For TiSi (Pnma), the mean nearest-neighbour distance should reach 2.4879 Å, give or take 0.0020 Å. The setting varied is the biaxial strain in the (100) plane, and each run uses SCAN in VASP 6.6.1. Runs are available only at the following settings: -0.8, 0, +0.8 and +1.6 %.

The first run, at 0 %, gives 2.4726 Å. Going to +0.8 % is the natural next step, because the value is too low and stretching a crystal usually moves its atoms apart. The run at +0.8 % gives 2.4874 Å. This result is close enough to the target of 2.4879 Å, and the search stops after two runs.